At which biaxial strain in the (001) plane does the mean nearest-neighbour distance of Sc3InN4 (Cmmm) reach 2.2823 Å, within 0.0030 Å? We answer this with PBE calculations in VASP. Only -2.4, -1.2, 0, +1.2 and +2.4 % are available as settings for the runs.

At 0 %, the first calculation yields 2.2563 Å. With the value too low, we turn to +1.2 %, because stretching a crystal usually moves its atoms apart. This run gives 2.2695 Å. The linear estimate from the last two runs points to about +2.4 %, so we run the nearest setting, +2.4 %, and get 2.2817 Å. This meets the target of 2.2823 Å within the tolerance, which ends the search after three runs.